Searching crystals that contain cobalt for a chosen formation energy

We look for a crystal among 14 crystals that contain cobalt with a formation energy of −0.22 eV/atom. A deviation of up to 0.03 eV/atom is accepted. Each candidate is calculated separately with VASP at the PBE level.

For each candidate, the mean nearest-neighbour distance is known from earlier calculations. The table lists these values.

```
candidate,mean nearest-neighbour distance (Å)
MnCo2RuGe2 (P-3m1),2.47
Co5Cu3 (P-6m2),2.48
Al2Tl2CoAu (R-3m),2.60
CoNiMoSi6 (Imm2),2.35
CoNi3Si8 (Pm-3m),2.33
Co2AgSn (F-43m),2.70
CoNi2RuSi4 (Pm),2.32
Co2Rh (C2/m),2.53
Co5CuRu (P-6m2),2.49
BaCo2AsPO8 (R3),1.80
Ta3Co5Rh2Ru2 (Pmm2),2.64
CoNiCu2 (P3m1),2.48
Al5CoAg2 (P-3m1),2.70
Al2CoRu (P4mm),2.53
```

Earlier results for crystals that contain cobalt show a trend. Those with a larger mean nearest-neighbour distance mostly have a higher formation energy. We use this to guide the choice.

For CoNiCu2, the first candidate, we get 0.05 eV/atom.

Since the value is too high, we look for a smaller mean nearest-neighbour distance. CoNiMoSi6 has 2.35 Å. It gives −0.24 eV/atom.

This is the crystal the search was after. It took two runs to find it.